The aim is a maximum zone-centre phonon frequency without LO shift of 1351.5 cm⁻¹ for C (P6_3/mmc), within 6.0 cm⁻¹. The biaxial strain in the (0001) plane required is searched for with PBEsol in ABINIT. Calculations are available for -2, -1, 0, +1 and +2 % only.

At 0 %, the first run yields 1310.0 cm⁻¹. The value is too low. Since one run does not show which way to go, a second run is made at +2 %, giving 1268.5 cm⁻¹. A straight line through the last two runs reaches the target at about -2.0 %. The nearest available setting, -2 %, gives 1384.2 cm⁻¹. The target is estimated at about -0.9 % by a straight line through the last two points. A run at -1 %, the nearest available setting, gives 1350.8 cm⁻¹. This is within the tolerance, and the search is ended.